The maximum zone-centre phonon frequency without LO shift of crystals of three elements and selection of a candidate with the target value

Among 10 crystals of three elements, the one with a maximum zone-centre phonon frequency without LO shift of 789.93 cm⁻¹, within 20.00 cm⁻¹, was sought. The maximum zone-centre phonon frequency without LO shift was calculated for one candidate at a time at the SevenNet-0 level with SevenNet 0.13.0.

For each candidate, the volume per atom obtained in earlier calculations is summarized in the table below.

```
candidate  structure  volume per atom (Å³)
HfTiN2        P4/mmm                  10.7
Rb2Co3S4        Fmmm                  21.2
YBO3            R-3c                   8.7
CrMoN2          Pmm2                   9.4
EuAlGa3         I4mm                  21.1
CaAl2Si2       P-3m1                  21.3
Ga5AsP4        I-4m2                  21.3
Mg10GeBi          C2                  22.9
BaZrO3        I4/mcm                  15.4
In2CO           P3m1                  16.9
```

Candidates were selected with the help of earlier results for crystals of three elements, which show that a larger volume per atom mostly coincides with a lower maximum zone-centre phonon frequency without LO shift.

1. A value of 353.57 cm⁻¹ was obtained for the first candidate, Rb2Co3S4.
2. A crystal with a smaller volume per atom was required, since the result was too low. For CrMoN2, with 9.4 Å³, the calculation yielded 649.11 cm⁻¹.
3. The result lay below the target. Accordingly, a candidate with a smaller volume per atom was selected, namely YBO3 (8.7 Å³), which gave 801.12 cm⁻¹.

With this value, the crystal sought was found, and no further candidates were examined.